Searching among crystals that contain molybdenum for a given mean nearest-neighbour distance

Here we search 12 crystals that contain molybdenum for a mean nearest-neighbour distance of 2.719 Å, allowing 0.030 Å either way. Every calculation is an LDA run in SIESTA, made for one candidate before moving on. We start from the following table, which gives the known mean atomic mass of each candidate.

<table>
<tr><th>candidate</th><th>mean atomic mass (u)</th></tr>
<tr><td>Mo4Te2Se3S3 (Pm)</td><td>81.01</td></tr>
<tr><td>MoN (NiAs type)</td><td>54.98</td></tr>
<tr><td>TiMoCN (R3m)</td><td>42.46</td></tr>
<tr><td>ZrMo3Te3Se5 (P3m1)</td><td>96.39</td></tr>
<tr><td>SrMo2PbO8 (I-4)</td><td>51.23</td></tr>
<tr><td>MoPbSe4 (P3m1)</td><td>103.17</td></tr>
<tr><td>TiMoC (R3m)</td><td>51.94</td></tr>
<tr><td>ReMoSe4 (Cm)</td><td>99.67</td></tr>
<tr><td>CrMo (Cmmm)</td><td>73.97</td></tr>
<tr><td>MoN2 (P6_3/mmc)</td><td>41.32</td></tr>
<tr><td>RuMo (R-3m)</td><td>98.51</td></tr>
<tr><td>CaMo6S8 (R-3)</td><td>58.15</td></tr>
</table>

In earlier results for crystals that contain molybdenum, those with a higher mean atomic mass have mostly had a larger mean nearest-neighbour distance, so we choose candidates with this in mind.

The search opens with ReMoSe4, which gives 2.513 Å. Since the value is too low, we choose MoPbSe4, with a higher mean atomic mass of 103.17 u, and obtain 2.730 Å. That matches the target of 2.719 Å, so this crystal is the one sought.